### Tuning the mean nearest-neighbour distance of CsLiZnF4 (P4/mmm) by pressure

The target is a mean nearest-neighbour distance of 2.0942 Å for CsLiZnF4 (P4/mmm), with an accepted deviation of 0.0040 Å. The required pressure is found from a series of r2SCAN calculations in the unnamed plane-wave code. Runs are restricted to the settings 0, 2, 4, 6 and 8 GPa.

The search is started at 0 GPa, where 2.1625 Å is found. The next setting is 4 GPa, since the value so far is too high and pressure usually brings the atoms closer together. The run with 4 GPa returns 2.1218 Å. A straight line through the last two runs reaches the target at about 6.7 GPa. The nearest available setting, 6 GPa, is used next and gives 2.1061 Å. A linear estimate places the target at about 7.5 GPa. Since 8 GPa is the nearest setting available, the next run is made there, with a result of 2.0922 Å. This is within the tolerance around the target of 2.0942 Å, and the search is ended after four runs.